This search looks for the pressure that gives HfSnSe4 (P-3m1) a lattice parameter c of 11.62 Å, within 0.04 Å. Each run is a calculation with PBE+D3(BJ) in VASP. Runs were possible at a fixed set of values, namely 0, 1.5, 3 and 6 GPa.

At 0 GPa, the first calculation yields 12.18 Å. The result is too high. Basic physics says that pressure usually shortens the lattice parameters. This makes 1.5 GPa the sensible next setting. It returns 11.87 Å. A straight line through the last two runs reaches the target at about 2.7 GPa. The nearest available setting is 3 GPa, which gives 11.64 Å. It lies within the tolerance of the target. No further run is needed.